## Finding the shear strain between [001] and [110] that gives CdS (zinc blende) a chosen minimum direct gap

For CdS (zinc blende), the shear strain between [001] and [110] is varied until the minimum direct gap reaches 1.29 eV within 0.01 eV, with each run calculated by r2SCAN in Quantum ESPRESSO. The choice is limited to 0, +2.25, +4.5 and +6.75 %, because runs were possible only at these settings.

Starting at +2.25 % gives a value of 1.34 eV. This lies above the target. To find out which way to go, a second run is made at 0 %, and it gives 1.39 eV. A linear estimate from the last two runs puts the target at about +4.5 %, so the next run is at +4.5 %, the nearest setting available. It gives 1.29 eV. The difference from the target is within the tolerance, and the search was complete after three runs.